# Finding the biaxial strain in the (001) plane at which Zn3HgTe2Se2 (Pmm2) reaches a given density

Consider Zn3HgTe2Se2 (Pmm2). Calculations with PET-OMat-S in UPET are used to find the biaxial strain in the (001) plane at which its density equals 5.929 g/cm³, to within 0.005 g/cm³. In this exercise the calculations can be carried out only at the settings -1, -0.5, 0, +0.5 and +1 %, so the answer must be chosen from among these values.

At 0 %, the starting point, the result is 5.952 g/cm³. So far the value is too high. Since stretching a crystal usually lowers its density, the next setting should lie on the side that corrects this, and we therefore try +0.5 %, which gives 5.928 g/cm³.

Since this is close enough to the target of 5.929 g/cm³, no further runs are needed. Interpolation between the calculated points puts the setting for exactly 5.929 g/cm³ at roughly +0.479 %.